We look for the pressure that gives Al4C3 (R-3m) a volume per atom of 10.963 Å³, within 0.050 Å³. Each run is an AM05 calculation in VASP. Runs were possible at a fixed set of settings only. These were 0, 4, 8, 12 and 16 GPa.

We start at 0 GPa. The result is 11.469 Å³.

The current value is too high. Here the physics helps, since pressure lowers the volume per atom. The next setting is therefore 8 GPa. It gives 10.972 Å³. The value is within the tolerance. No further runs are needed.